Of 12 crystals of space group I4/mmm, the aim was to identify one with a longitudinal speed of sound of 3.3 km/s, to within 0.2 km/s. The longitudinal speed of sound was obtained with WC in SIESTA 5.4.2, candidate by candidate.

The following table lists the known mean atomic mass of each candidate.

| candidate | mean atomic mass (u) |
|---|---|
| BaLi2Se2 | 62 |
| WSi2 | 80 |
| BaAu2Se2 | 138 |
| Sn | 119 |
| BaCu2Se2 | 84 |
| Zr2N2O | 45 |
| MoSi2 | 51 |
| Cu5Ag3 | 80 |
| Sc2GaN3 | 34 |
| NbSi2 | 50 |
| Y2GaN3 | 48 |
| BaAg2Se2 | 102 |

For crystals of space group I4/mmm, a higher mean atomic mass had mostly coincided with a lower longitudinal speed of sound in earlier results, so candidates were selected with this in mind.

The first candidate was Zr2N2O, whose longitudinal speed of sound came out as 7.0 km/s. This was too high, so a crystal with a higher mean atomic mass was tried next: BaAg2Se2, with a mean atomic mass of 102 u. It gave 3.6 km/s. A linear estimate from the last two results put the target near a mean atomic mass of 107 u. The closest remaining candidate was Sn (119 u), which gave 3.2 km/s. The search therefore ended with this crystal, which came within the tolerance of the target.